**Which of the crystals that contain titanium has the formation energy I need**

Which of these 10 crystals that contain titanium has a formation energy of -0.5945 eV/atom, within 0.1000 eV/atom? I calculated the formation energy with PBEsol in VASP 6.6.1, one candidate at a time.

I collected the mean nearest-neighbour distance of the candidates from earlier calculations in this table:

| candidate | structure | mean nearest-neighbour distance (Å) |
|---|---|---|
| Zr4TiN5 | R-3m | 2.235 |
| TiSeSN2 | I-4m2 | 2.069 |
| MgTiO3 | P4mm | 1.877 |
| TiTaO4 | I-4m2 | 1.992 |
| TiAl3 | Pmm2 | 2.775 |
| Ti7V | P-6m2 | 2.793 |
| TiVSiGe | Cm | 2.591 |
| Ti2AlGa | Pmmm | 2.760 |
| La2Ti2SO5 | P4/mmm | 2.151 |
| Ti3TaAl6Ni2 | P2/m | 2.556 |

The choice follows a trend seen earlier among crystals that contain titanium, where a larger mean nearest-neighbour distance mostly goes with a higher formation energy.

The search starts at Ti7V, whose formation energy is 0.0646 eV/atom.

Too high. I moved to Ti3TaAl6Ni2, whose mean nearest-neighbour distance is smaller at 2.556 Å, and got -0.4359 eV/atom.

That is too high, so next is a crystal with a smaller mean nearest-neighbour distance: Zr4TiN5, with 2.235 Å. It gives -1.9392 eV/atom.

After three runs, the search ends without a match. Going by the results so far and the rule I used to pick candidates, the crystal I am after should have a mean nearest-neighbour distance between 2.235 Å and 2.556 Å, but none of the untried candidates falls in that range. The closest I got was Ti3TaAl6Ni2, at -0.4359 eV/atom.